Setting the lattice parameter c of ZnCl2 (R-3m) by varying the pressure

The lattice parameter c of ZnCl2 (R-3m) depends on the pressure. Runs with PBE+D3(BJ) in VASP are used to find where it comes to 17.25 Å, within 0.03 Å. Runs can only be done at 0, 0.5, 1 and 1.5 GPa. Nothing in between is available.

At 0 GPa, the first calculation yields 17.48 Å. The value so far is too high. Since pressure usually shortens the lattice parameters, the next run moves to 1 GPa, which gives 17.03 Å. A straight line through the last two runs reaches the target at about 0.51 GPa. The nearest available setting is 0.5 GPa, which gives 17.23 Å. The target of 17.25 Å is met within the tolerance, and the search finishes after three runs.